This section follows a search for the biaxial strain in the (10-10) plane that brings the strain normal to the plane of TiO2 (P6_222) to −1.226 %, with a tolerance of 0.300 %, based on PBE runs in VASP. Runs are available at -2, -1, +1 and +2 % and at no other settings, which means the setting in question can only be one of these.

The initial run is made at −1 % and gives 1.282 %. It is known that a crystal that is stretched in a plane usually gets thinner across it. With the current value too high, this pointed the search toward +2 %, and the run there gave −2.607 %. Drawing a straight line through the two most recent points puts the target at roughly +0.9 %, and the run at +1 %, the nearest available setting, yields −1.301 %. This satisfies the tolerance, and the search is complete.

The following table gathers these runs, ordered as they were performed.

```
strain (%)  normal strain (%)
−1                      1.282
2                      −2.607
1                      −1.301
```